### Screening crystals that contain oxygen by density

Our aim is a crystal with a density of 5.328 g/cm³, within 0.200 g/cm³, among 13 crystals that contain oxygen. We calculate candidates one after the other with PET-OMAD-S+D3(BJ) in UPET.

We already know the mean atomic mass of all candidates, as the following table shows.

| candidate | structure | mean atomic mass (u) |
|---|---|---|
| Mg2Al3InO8 | Cm | 26.6 |
| NaSrHfBiO6 | F-43m | 59.4 |
| CO2 | Ima2 | 14.7 |
| InAgW2O8 | P2 | 59.9 |
| Hf3GeO8 | Immm | 61.3 |
| KLaTi2O6 | Fm-3m | 37.0 |
| FeC5O5 | C2/c | 17.8 |
| TeSeO6 | C2 | 37.8 |
| Ba2ZrO4 | I4/mmm | 61.4 |
| Sr2ZrTiO6 | P4/mmm | 41.0 |
| ZrTiO4 | I4_1md | 33.8 |
| Zr3TiO8 | I-42m | 37.5 |
| ScAlGa2O6 | P1 | 30.7 |

For crystals that contain oxygen, earlier results show that the density mostly rises with the mean atomic mass, with a higher mean atomic mass giving a higher density. This steers the search. For ZrTiO4, the first candidate, we get 4.965 g/cm³. To bring the value up, we take KLaTi2O6, a crystal with a higher mean atomic mass of 37.0 u. The result is 5.312 g/cm³. This crystal meets the criterion, and the search closes.